Adjusting biaxial strain in the (010) plane to set the strain normal to the plane of Si2GeSn3N8 (Pm)

This search determines the biaxial strain in the (010) plane that brings the strain normal to the plane of Si2GeSn3N8 (Pm) to 0.45 %, within 0.09 %. Calculations use SevenNet-0 and are performed in SevenNet. Runs are available only at the following settings: -1.6, -0.8, +0.8 and +1.6 %.

At +0.8 %, the calculated value is -0.43 %. The current result is too low. It is known that a crystal that is stretched in a plane usually gets thinner across it. Accordingly, -0.8 % is chosen next. Result: 0.46 %. This value lies within the tolerance around the target of 0.45 %, so the search stops here. Interpolating between the calculated points, 0.45 % corresponds to a setting of about -0.782 %.